# Finding the biaxial strain in the (0001) plane that gives LuAuGe (P6_3mc) the wanted mean nearest-neighbour distance

This page tracks a search: what biaxial strain in the (0001) plane brings the mean nearest-neighbour distance of LuAuGe (P6_3mc) to 2.81 Å, to within 0.01 Å? The calculations use r2SCAN in the unnamed plane-wave code. The workflow accepts only 0, +1.5, +3 and +4.5 % as settings, so the answer has to come from this list.

At 0 %, the first calculation yields 2.72 Å.

With the value too low, we turn to +1.5 %, because stretching a crystal usually moves its atoms apart. This run gives 2.75 Å.

From the last two runs, a linear estimate gives about +4.5 %. The nearest setting we can use is +4.5 %, and it gives 2.81 Å.

This meets the target of 2.81 Å within the tolerance, which ends the search after three runs.